It is asked which of 14 crystals of three elements has a formation energy of -1.454 eV/atom, within 0.050 eV/atom. The formation energy is calculated with HSE06 in the unnamed plane-wave code for one candidate at a time. For each candidate, the mean nearest-neighbour distance has already been calculated. The values are given below.

```
candidate   structure  mean nearest-neighbour distance (Å)
CdSnO3            R3c                               2.0775
VAg3Te4         P-43m                               2.6376
VIr4W3           Imm2                               2.6090
AlInSe2        P4/mmm                               2.8177
MnCo5Ni2       I4/mmm                               2.5538
GdScO3           Pnma                               2.1245
In4CoPd        P4/mmm                               2.6818
Ti2Al5Ag         Amm2                               2.7530
Zr4C3O           R-3m                               2.2834
Al2W3Mo3          R32                               2.5418
MnCuO2         I4_122                               1.9384
TaNb2W5        I4/mmm                               2.7734
InAgS2           R-3m                               2.6790
Zn2HgS3    I2_12_12_1                               2.4199
```

The choice is guided by a trend seen in earlier results for crystals of three elements: among them, a larger mean nearest-neighbour distance mostly goes with a higher formation energy.

A value of -0.065 eV/atom results for TaNb2W5, the first candidate. To lower the result, a crystal with a smaller mean nearest-neighbour distance is required, and Zn2HgS3, with 2.4199 Å, is selected. It gives -0.546 eV/atom. Since the value exceeds the target, a candidate with a smaller mean nearest-neighbour distance is chosen, namely GdScO3 (2.1245 Å). The calculation yields -3.655 eV/atom. From a straight line through the two most recent results, a mean nearest-neighbour distance of about 2.3336 Å is expected to meet the target. The next candidate is Zr4C3O, whose mean nearest-neighbour distance of 2.2834 Å comes closest, and the result is -1.468 eV/atom. Since this value lies within the tolerance, the crystal is identified as the one that was sought, four runs having been made in all.